Target electron affinity among films that contain sulfur

This search goes through 9 films that contain sulfur to find an electron affinity of 3.747 eV within 0.050 eV. The calculations use PBEsol in GPAW 26.7.0, one candidate at a time. We list the band gap of the candidates in the table below. The values are taken from earlier calculations.

```
candidate        crystal structure    film  band gap (eV)
ZnCd4Se3S2(100)               Imm2   8.3 Å           1.57
Sn2S3(010)                    Pnma   3.8 Å           2.13
MgCdSeS(11-20)                P3m1   4.2 Å           2.76
Si2P2S(010)                 Cmc2_1  12.5 Å           1.21
Ge4Te2SeS(010)                  Cm   6.0 Å           0.55
Li2S(111)             antifluorite  16.4 Å           3.41
SnSO(001)                    P2_13   5.7 Å           0.54
Zn6TeSe3S2(100)                 C2  17.9 Å           1.52
AlInS3(11-20)                  R3c   6.3 Å           1.24
```

For films that contain sulfur, earlier results link the band gap to the electron affinity. Those with a larger band gap mostly have a smaller electron affinity. The search makes use of this trend.

The first candidate is Li2S(111), with an electron affinity of 1.168 eV. Since the value is too low, AlInS3(11-20) is taken next for its smaller band gap of 1.24 eV. The result is 4.880 eV. The last two results, joined by a straight line, point to a band gap of about 1.90 eV. Sn2S3(010) is nearest among those left (2.13 eV) and gives 3.777 eV. The crystal therefore meets the target. No further candidates were examined.